## Search over strain along [1-100] under uniaxial stress for a wanted uniaxial stress in SiGe (wurtzite)

At which strain along [1-100] under uniaxial stress does the uniaxial stress of SiGe (wurtzite) reach -3.022 GPa, within 0.300 GPa? Answered by Tersoff calculations in LAMMPS. Only -2, -1, +1 and +2 % are available as settings.

At +2 % the result is 2.900 GPa. The result so far is too high, and more stretching needs more tensile stress. +1 % is therefore next and gives 1.451 GPa. A straight line through the last two results points to about -2.1 %. -2 % is the nearest setting and gives -2.918 GPa. The target of -3.022 GPa is met within tolerance, so the search stops here.